Finding a target band gap among crystals of space group Pa-3

You wanted to know which of the 10 crystals of space group Pa-3 has a band gap of 1.729 eV, within 0.100 eV. Since the band gap has to be calculated for one candidate at a time, I ran them one after another with HSE06 in VASP 6.6.1. The geometries come from an earlier relaxation with PBEsol, not from these calculations.

Below is a table of the candidates with their mean atomic mass, known in advance.

```
candidate  mean atomic mass (u)
MoSe2                        85
CuS2                         43
CuBr                         72
TiO2                         27
ZrS2                         52
AlSb                         74
MnSe2                        71
AlP                          29
AlAs                         51
AlN                          20
```

Since earlier results for crystals of space group Pa-3 show that a higher mean atomic mass mostly comes with a smaller band gap, I let this guide the choice.

I started with AlN, whose band gap came out at 3.490 eV. Being too high, the result pointed to a crystal with a higher mean atomic mass. That was ZrS2, at 52 u, with a result of 0.900 eV. The last two results, joined by a straight line, point to a mean atomic mass of about 42 u. Among the remaining crystals CuS2 is closest, with 43 u, and it gave 0.000 eV. CuS2 did not behave as the rule of thumb suggested and moved the result away from the target. Evidently the mean atomic mass is not the whole story, and I kept going. To bring the value up, the next candidate needed a lower mean atomic mass, so I took TiO2 (27 u), which gave 2.844 eV. From a straight line through the last two results I estimated a mean atomic mass of about 33 u, and AlP, at 29 u, was the closest one still untried. Its result was 1.790 eV. That matches 1.729 eV, so this crystal is the one the search was after.